The question is which biaxial strain in the (0001) plane gives LiAsO3 (R-3) an in-plane stress of 5.563 GPa, with a tolerance of 0.600 GPa. Runs with PET-OMAD-S in UPET 0.3.1 settle it. Our calculations admit no settings other than -1.6, -0.8, +0.8 and +1.6 %.

A first calculation at -1.6 % returns -6.727 GPa. The value so far is too low. Since more stretching needs more tensile stress, the next run moves to +0.8 %, which gives 3.012 GPa. A linear estimate from the last two runs places the target near +1.43 %. We run at +1.6 %, the closest available setting, and obtain 5.914 GPa. The result is close enough to the target of 5.563 GPa, so no further run is needed.